## Picking one of the crystals that contain mercury by its maximum zone-centre phonon frequency without LO shift

We search 11 crystals that contain mercury for a maximum zone-centre phonon frequency without LO shift of 656 cm⁻¹, allowing 7 cm⁻¹ either way. One candidate at a time, the maximum zone-centre phonon frequency without LO shift is calculated with vdW-DF-C09 in SIESTA. The table below lists the mean atomic mass of each candidate, which is already known.

```
candidate	mean atomic mass (u)
Cs2HgSe (Heusler)	136.3
Cs2HgS (Heusler)	124.6
SrHgBr3 (R3c)	105.6
HgCl2 (R-3m)	90.5
SrHgCl3 (R3c)	78.9
Zr3Ti3Hg2 (R32)	102.3
CdHgTeS (P3m1)	118.2
HgSnS2 (P4/mmm)	95.9
GaHgSe2 (R-3m)	107.1
MgHgO2 (R-3m)	64.2
HgS (P6_3mc)	116.3
```

For crystals that contain mercury, earlier results point to an opposite trend: a higher mean atomic mass mostly means a lower maximum zone-centre phonon frequency without LO shift. That trend guides our choice.

We begin with GaHgSe2, which gives 173 cm⁻¹.

The value lies below the target, so we turn to SrHgCl3, whose mean atomic mass of 78.9 u is lower. It comes out at 200 cm⁻¹.

That is too low, so next we take a crystal with a lower mean atomic mass: MgHgO2, whose mean atomic mass is 64.2 u. It gives 653 cm⁻¹.

With that, this crystal meets the target of 656 cm⁻¹, and no further candidates need checking.